### Finding the share of Ca replaced by Sr at which Ca3SbN (Pm-3m) reaches a given Young's modulus

We wish to determine the share of Ca replaced by Sr for which Ca3SbN (Pm-3m) has a Young's modulus of 124.2 GPa, allowing a tolerance of 1.0 GPa. Each trial is a calculation with PBEsol, carried out in Quantum ESPRESSO 7.5. Only the settings 0, 33.3, 66.7 and 100 % may be used for runs. Intermediate values are not accessible.

A first calculation at 100 % gives a value of 97.8 GPa. The first run was placed at one end of the range of settings, and its result came out too low. Only settings on one side are left to try, so the search moves to 66.7 %, which gives 103.6 GPa. We have moved the right way but have not yet gone far enough. A run at 0 % gives 124.7 GPa. This lies within the tolerance of the target, and the search ends here after three runs. If the value is taken to vary linearly between the runs, the target of 124.2 GPa itself corresponds to about 1.6 %.